### Finding the strain along [111] under uniaxial stress at which BaZrO3 (cubic perovskite) reaches a target minimum direct gap

The question addressed here is which strain along [111] under uniaxial stress brings the minimum direct gap of BaZrO3 (cubic perovskite) to 4.99 eV, to within 0.01 eV, and it is answered by a series of G0W0@LDA calculations with ABINIT. The crystal structures were taken from an earlier relaxation with LDA. Only the settings 0, +0.8, +1.6 and +2.4 % are admissible in the runs, which means that the search proceeds over these values alone.

We begin at +0.8 %, where the calculation yields 5.11 eV. Since the value is too high and a single point cannot indicate which way to proceed, a second run at +2.4 % follows. It gives 4.99 eV. The result therefore agrees with the target of 4.99 eV within the tolerance, and no further runs are needed.